# Sc2AlGaN4 (P3m1) and strain along [1-100] under uniaxial stress: a step-by-step search for a wanted mean nearest-neighbour distance

In this example we want to find the strain along [1-100] under uniaxial stress at which the mean nearest-neighbour distance of Sc2AlGaN4 (P3m1) comes to 1.9670 Å, within 0.0007 Å. We answer this with calculations using PET-OMat-S in UPET 0.3.1. Only -3.6, -2.4, -1.2 and 0 % are available as settings for the runs, and any answer must be chosen from among them.

At 0 %, the starting point of the search, the result is 1.9798 Å. Because the current value is too high, we need to push it the other way. Here a basic physical fact helps: stretching a crystal usually moves its atoms apart. Following it, we choose -1.2 % and obtain 1.9751 Å.

A straight line through the last two runs reaches the target at about -3.3 %. The nearest setting available is -3.6 %, and it gives 1.9666 Å. The result lies within the tolerance, which means the search is finished. Reaching 1.9670 Å took three runs.